Target: an electronic permittivity of 5.77, within 0.07, among 14 crystals that contain oxygen. Calculations are LDA+U in the unnamed code, one candidate per run.

From earlier calculations I already have the band gap of each candidate:

| candidate | band gap (eV) |
|---|---|
| LiYO2 (P6_3/mmc) | 3.428 |
| SrTiO3 (cubic perovskite) | 2.321 |
| YCuO2 (P6_3/mmc) | 3.477 |
| MgTiO3 (cubic perovskite) | 1.600 |
| Sr4TiSnO8 (C2/m) | 3.625 |
| La2MgGeO6 (R-3) | 4.372 |
| SrMgTi2O6 (Fm-3m) | 1.952 |
| YAuO2 (P6_3/mmc) | 2.505 |
| La2MgTiO6 (R-3) | 3.618 |
| YAgO2 (P6_3/mmc) | 2.742 |
| La2MgHfO6 (R-3) | 4.274 |
| Sr2TiO4 (I4/mmm) | 2.376 |
| La2MgSiO6 (R-3) | 3.950 |
| Sr2SnO4 (Cmce) | 3.222 |

Among crystals that contain oxygen, a larger band gap has mostly gone with a lower electronic permittivity in earlier results, so I let that guide the choice.

I started with Sr2TiO4 and got 4.83. The result is below the target, so I picked MgTiO3, with a smaller band gap of 1.600 eV. Result: 5.79. Close enough to 5.77. This is the one.